Setting the band gap of SiCO4 (P2_1) by biaxial strain in the (010) plane

For SiCO4 (P2_1), we look for the biaxial strain in the (010) plane that brings the band gap to 7.30 eV, to within 0.01 eV, using r2SCAN calculations in GPAW 26.7.0. Runs can be done only at 0, +0.8, +1.6 and +2.4 %, and at no other settings.

At +1.6 %, the first result is 7.18 eV. The value is too low so far. One run is not enough to tell which direction helps, so we try +2.4 % next, which gives 7.11 eV.

A straight line through the last two runs reaches the target at about +0.23 %. The nearest available setting is 0 %, which gives 7.31 eV. This result is within tolerance, and the search is done.